## Solution: choosing the biaxial strain in the (0001) plane that gives MgCdSn2O6 (R3) its wanted mean nearest-neighbour distance

For MgCdSn2O6 (R3), find the biaxial strain in the (0001) plane at which the mean nearest-neighbour distance comes to 2.1140 Å within 0.0020 Å. Each run is a calculation with PBE in VASP. Only the following settings are available: -2, -1, 0, +1 and +2 %.

At 0 %, the first run gives 2.0936 Å. So far the result is too low, and stretching a crystal usually moves its atoms apart. This points to +1 % as the next setting. It gives 2.1042 Å.

Next comes +2 %, the available setting nearest to +1.9 %, where a straight line through the last two runs reaches the target. It gives 2.1152 Å. This is within the tolerance, so the search ends here.